### Matching a target band gap among crystals of space group I-4

Calculations with optB88-vdW, run in VASP, are made one candidate at a time to find which of 9 crystals of space group I-4 reaches a band gap of 4.340 eV, within 0.080 eV. For each candidate, the volume per atom is already available from earlier calculations.

```
candidate   volume per atom (Å³)
AlInCu2Te4                  29.6
NaGa2AgTe4                  33.0
Al4SeC2S                    16.1
SiGeO4                      15.1
Ga4SeC2S                    16.8
In4SeC2S                    21.9
Li2BeSnS4                   19.8
BeAu2SnS4                   21.3
BeAg2SnS4                   21.5
```

The choice here is guided by earlier results for crystals of space group I-4: a larger volume per atom mostly comes with a smaller band gap.

1. First in line is BeAg2SnS4, with a calculated value of 0.847 eV.
2. Since the value is too low, we turn to SiGeO4, with a smaller volume per atom of 15.1 Å³. The result is 4.381 eV.

This crystal is the one that was looked for, and the search ends here.